Calculations with r2SCAN+rVV10 in VASP are made for one candidate at a time, to find which of 9 crystals that contain germanium has a volume per atom of 14.6 Å³ within 0.7 Å³. The mean atomic mass of each candidate is already known and is listed below.

```json
[
  {"candidate": "GeTe", "structure": "wurtzite", "mean atomic mass (u)": 100},
  {"candidate": "HfSi3Ge2C2", "structure": "P3m1", "mean atomic mass (u)": 54},
  {"candidate": "GeS2", "structure": "Ibam", "mean atomic mass (u)": 46},
  {"candidate": "Ge2Bi2Te4Se", "structure": "Cm", "mean atomic mass (u)": 128},
  {"candidate": "ZrHfTiGeO8", "structure": "P222", "mean atomic mass (u)": 43},
  {"candidate": "GeTeSe", "structure": "P-3m1", "mean atomic mass (u)": 93},
  {"candidate": "MgGeAs2", "structure": "I-42d", "mean atomic mass (u)": 62},
  {"candidate": "Sc2Ge2Te5", "structure": "P-3m1", "mean atomic mass (u)": 97},
  {"candidate": "Si3GeSnC3", "structure": "P3m1", "mean atomic mass (u)": 39}
]
```

It is known from earlier results for crystals that contain germanium that the volume per atom is mostly larger when the mean atomic mass is higher. The search is directed accordingly.

A volume per atom of 25.5 Å³ is obtained for the first candidate, GeS2.

Too high a value is obtained, so the search moves to a lower mean atomic mass. For Si3GeSnC3, with 39 u, the result is 14.0 Å³.

With this result, the search is concluded. This crystal meets the target.